The target is a lattice parameter a of 3.274 Å ± 0.020 Å for V (bcc). The share of V replaced by Ta is varied and each setting is evaluated with PET-OMAD-S in UPET. Calculations are available only at the following settings: 0, 25, 50, 75 and 100 %.

Starting at 0 %, the calculation returns 2.958 Å. With the first result, obtained at the end of the range, lying below the target, the remaining candidates all lie on one side. 50 % follows and yields 3.129 Å.

Taking the last two results as linear gives about 92 % for the target. The nearest available setting is 100 %, with 3.281 Å. As this is within tolerance of the target value, no further runs are needed.